The question is which biaxial strain in the (001) plane brings the density of Zn4Ni3Cu (I4/mmm) to 8.83 g/cm³, within 0.01 g/cm³. Calculations with PBEsol in VASP answer it. The set of possible settings is limited to -0.8, 0, +0.8 and +1.6 %.

At 0 %, the first result is 8.89 g/cm³. So far the result is too high. Since stretching a crystal usually lowers its density, the next setting is +0.8 %. It gave 8.86 g/cm³.

A straight line through the last two runs reaches the target near +1.60 %. The nearest available setting is +1.6 %. It gives 8.83 g/cm³. The value falls inside the tolerance. The search took three runs in all.

Run log, in order of execution:

```
strain (%)  density (g/cm³)
0                      8.89
0.8                    8.86
1.6                    8.83
```